At which share of Y replaced by In does YN (rock salt) have a mean nearest-neighbour distance of 2.39 Å? A deviation of up to 0.01 Å is accepted. The search uses r2SCAN+rVV10 calculations run in VASP 6.6.1. Only the settings 0, 25, 50, 75 and 100 % are available for runs.

The first run is made at 25 %. It gives 2.42 Å.

The result lies above the target. The direction of change is not yet known. A second run follows at 50 %. It gives 2.39 Å. The target of 2.39 Å is met within the tolerance. The search stops here.